This entry searches 9 crystals that contain nickel for a density of 7.718 g/cm³ within 0.200 g/cm³, calculating one candidate at a time by LDA in SIESTA.

The table below gives the known mean atomic mass of all candidates.

| candidate | mean atomic mass (u) |
|---|---|
| NiPt (R-3m) | 126.9 |
| NbNiSi (half-Heusler) | 59.9 |
| Al5Ni4Cu (P-6m2) | 43.3 |
| NiPd2RuSi4 (Pm) | 60.6 |
| In2Ni3Pd3Sb2 (Pmm2) | 96.8 |
| NiB (CsCl type) | 34.8 |
| NiAgSbCl (R3m) | 80.9 |
| LiNi2Si (Heusler) | 38.1 |
| FeNiPd2 (P2/m) | 81.8 |

Among crystals that contain nickel, a higher mean atomic mass has mostly gone with a higher density in earlier results. I let this guide which candidate to try. For LiNi2Si, the first candidate, the result is 6.340 g/cm³. That is too low, so I turn to a crystal with a higher mean atomic mass: Al5Ni4Cu, whose mean atomic mass is 43.3 u. It gives 6.004 g/cm³. The result for Al5Ni4Cu moved away from the target, against the rule of thumb, so mean atomic mass is not all that counts. I continue the search. Since the result lies below the target, I choose a candidate with a higher mean atomic mass. It is NiPd2RuSi4 (60.6 u), and the result is 7.573 g/cm³. With this result the crystal matches the target, and I stop.